Using UPET with PET-OMat-S+D3(BJ), we search for the biaxial strain in the (110) plane that brings the density of Ba3Sr5Ti8O24 (P4/mmm) to 5.33 g/cm³ within 0.02 g/cm³. The accessible settings are restricted to -1.5, 0, +1.5 and +3 %.

The run at 0 % returns 5.45 g/cm³. The value is too high. Since stretching a crystal usually lowers its density, the next setting is +3 %, which gives 5.19 g/cm³. The last two results, joined by a straight line, meet the target near +1.4 %. At +1.5 %, the closest available setting, the value is 5.32 g/cm³. With this result within tolerance, the search for 5.33 g/cm³ ends.